Sought: the pressure at which the minimum direct gap of ZnF2 (rutile) reaches 3.33 eV, within 0.01 eV. This is answered by calculations with LDA in CP2K. Runs are restricted to the settings 0, 3, 6, 9 and 12 GPa.

The search begins at 0 GPa, which gives 3.31 eV. The result from the first run, made at one end of the settings, is too low. The search is thus confined to one side, and 3 GPa follows. The value obtained is 3.34 eV. With this, the target of 3.33 eV is matched within the tolerance. The search ends here.